For SiSn2CO8 (C2) I look for the biaxial strain in the (100) plane that brings the volume per atom to 14.51 Å³ within 0.02 Å³. The runs are PET-OMat-S calculations done in UPET 0.3.1. I can only run calculations at the following settings: 0, +1, +2 and +3 %.

The first run, at 0 %, gives 14.20 Å³.
I next try +1 %, because the current value is too low and stretching a crystal usually gives it more volume. The run gives 14.35 Å³.
A straight line through the last two runs reaches the target at about +2.1 %. The nearest setting available is +2 %, which gives 14.51 Å³.
This run settles the question. The setting +2 % gives 14.51 Å³.